At which biaxial strain in the (0001) plane does In5Sb2As2P (R3m) reach a volume per atom of 31.06 Å³, within 0.06 Å³? MACE-MPA-0 calculations in MACE answer this. The calculations can be run at -1, 0, +1 and +2 % and at no other setting.

The run at +1 % comes out at 31.92 Å³. So far the value is too high, and stretching a crystal usually gives it more volume. This points to -1 %, giving 31.09 Å³. The target of 31.06 Å³ is met within the tolerance, and the search stops here.